### Setting the lattice parameter b of Sr2CuO3 (Immm) through the choice of share of O replaced by S

Calculations with vdW-DF-C09 in SIESTA 5.4.2 determine at which share of O replaced by S the lattice parameter b of Sr2CuO3 (Immm) reaches 4.625 Å within 0.040 Å. The accessible settings are limited to 0, 33.3, 66.7 and 100 %.

A first run at 66.7 % gives 4.380 Å. The value is too low. Since a single run gives no direction, a second run follows at 33.3 %, giving 4.322 Å.

The step was in the wrong direction. A run at 100 %, on the opposite side, gives 4.652 Å. This meets the target within tolerance, which ends the search.